## A worked search: matching a target minimum direct gap among crystals that contain gallium

We want to find, among 9 crystals that contain gallium, a crystal with a minimum direct gap of 1.985 eV, allowing 0.060 eV either way. The minimum direct gap is calculated for one candidate after another with PBEsol in the unnamed plane-wave code.

Here is the mean nearest-neighbour distance for each candidate, as found in earlier calculations.

| candidate | mean nearest-neighbour distance (Å) |
|---|---|
| Al2GaSb3 (P3m1) | 2.6559 |
| Ga3AlAs4 (P-43m) | 2.4521 |
| ScGa5N6 (P3m1) | 1.9613 |
| YSc8AlGa2N12 (C2/m) | 2.1718 |
| Al2GaAsP2 (Imm2) | 2.3849 |
| GaInN2 (Cm) | 1.9995 |
| Ga6As5P (Cm) | 2.4186 |
| Al2GaInN4 (I-4) | 1.9341 |
| BaGaBO3F2 (P-62c) | 1.7674 |

When we look at earlier results for crystals that contain gallium, a larger mean nearest-neighbour distance tends to go with a smaller minimum direct gap. That gives us a sensible way to choose.

We start with BaGaBO3F2. The calculation gives 5.438 eV. To bring the value down toward the target, we try Ga6As5P, with a larger mean nearest-neighbour distance of 2.4186 Å. The result is 0.616 eV. If the mean nearest-neighbour distance and the result were linked by a straight line, the target would sit at about 2.2337 Å. We choose YSc8AlGa2N12, whose mean nearest-neighbour distance of 2.1718 Å is closest, and get 0.394 eV. With YSc8AlGa2N12, the search moved away from the target despite the rule of thumb. The mean nearest-neighbour distance does not decide everything, and we continue. To bring the value up toward the target, we try Al2GaInN4, with a smaller mean nearest-neighbour distance of 1.9341 Å. The result is 2.043 eV. This crystal matches the target closely enough, and the search is complete.